At which strain along [0001] under uniaxial stress does GeC (P6_3mc) reach a volume per atom of 11.75 Å³, within 0.02 Å³? We settle this with r2SCAN calculations done in the unnamed code. The setup allows runs at -4.5, -3, -1.5 and 0 % only, and nothing in between.

A first run at 0 % yields 11.90 Å³.
Our current value was too high. Physics helps here: stretching a crystal usually gives it more volume. That fixes the side of the next setting, -1.5 %, and the run there gave 11.76 Å³.
This result is inside the tolerance, so the search is complete.